## NaF (rock salt): setting the minimum direct gap by pressure

The question is which pressure brings the minimum direct gap of NaF (rock salt) to 7.89 eV, within 0.03 eV. Calculations with rSCAN in GPAW answer it. The available settings are 0, 2, 4 and 8 GPa. No others can be run.

At 2 GPa, the first result is 7.41 eV. Too low. A probe at 8 GPa is needed to find the direction. It yields 7.89 eV. This is close enough to 7.89 eV. The search is complete.